For a set of 11 crystals that contain antimony, a candidate with a transverse speed of sound of 0.8 km/s, within 0.1 km/s, was sought. The calculations were performed with the unnamed plane-wave code and PBEsol, one candidate at a time. For each candidate, the volume per atom obtained in earlier calculations is summarized in the table below.

| candidate | volume per atom (Å³) |
|---|---|
| AlGaSbP (I-4m2) | 24.3 |
| B5SbAs3P (R3m) | 14.0 |
| Al3SbAs2 (P3m1) | 24.9 |
| Cd2SbCl (R3m) | 32.3 |
| Cu2AgSbSe4 (I-42m) | 23.5 |
| AlGaInSb2P (C222_1) | 27.4 |
| ScPdSb (half-Heusler) | 20.8 |
| Ti4Co4Sb3As (P-43m) | 15.9 |
| Al3GaSb3P (R3m) | 26.6 |
| LaPdSb2 (P4/nmm) | 24.8 |
| Ga4SbAs2P (P3m1) | 23.4 |

Candidates were selected with the help of earlier results for crystals that contain antimony, which show that a larger volume per atom mostly coincides with a lower transverse speed of sound.

A value of 3.0 km/s was obtained for the first candidate, AlGaSbP. A crystal with a larger volume per atom was required, since the result was too high. For Cd2SbCl, with 32.3 Å³, the calculation yielded 0.8 km/s. With this value, the crystal sought was found, and no further candidates were examined.